Which of these 12 crystals that contain chlorine has a volume per atom of 20.237 Å³, within 0.800 Å³? We'll check them one by one, using r2SCAN in VASP. For each candidate we already know the mean atomic mass. Here it is:

| candidate | mean atomic mass (u) |
|---|---|
| K2PdBr3Cl (Amm2) | 65.7 |
| LiGaPdCl6 (P-31c) | 44.0 |
| MgCuPCl (P4/mmm) | 38.6 |
| K3InCl6 (Fm-3m) | 44.5 |
| LiCl (NiAs type) | 21.2 |
| K4NaCl5 (I4/m) | 35.7 |
| CsLiSn4Cl10 (I422) | 60.6 |
| CsSnBr2Cl (P4/mmm) | 89.4 |
| BiCl2F (P4/mmm) | 74.7 |
| La2C2BrN4Cl (Pm) | 47.3 |
| ScCdS2Cl (P2/m) | 51.4 |
| Cs2Pb2Br3Cl3 (R-3m) | 102.6 |

Earlier results on crystals that contain chlorine tell us something. Mean atomic masses and volumes per atom mostly rise together there. A higher mean atomic mass points to a larger volume per atom. That guides the search.

First candidate: BiCl2F. Result: 32.886 Å³. Above target. Next is MgCuPCl, whose mean atomic mass is lower, at 38.6 u. We get 17.337 Å³. The straight line through the last two results hits the target near 45.3 u in mean atomic mass. Of the crystals left, K3InCl6 is nearest, with 44.5 u. It comes out at 31.813 Å³. That's above the target. We go for a lower mean atomic mass: LiGaPdCl6, with 44.0 u. Result: 20.053 Å³. That is within the tolerance of the target. So we have found it, after four runs.